Calculations with PBEsol in VASP tell us at which strain along [010] under uniaxial stress the minimum direct gap of Ba2Bi2Se3O2 (C2/m) equals 1.30 eV within 0.01 eV. Only the settings -1.5, -0.75, 0, +0.75 and +1.5 % are available for a run, and the search stays within them.

A first run at 0 % returns 1.34 eV. The result lies above the target, and one run leaves the direction open. We therefore calculate at −0.75 % and find 1.37 eV. A linear estimate from the last two runs puts the target near +1.00 %. We run the nearest available setting, +0.75 %, and obtain 1.30 eV. This lies within the tolerance, so the search stops after three runs.

The table lists each of these runs in turn, from first to last.

```
strain (%)	minimum direct gap (eV)
0	1.34
-0.75	1.37
0.75	1.30
```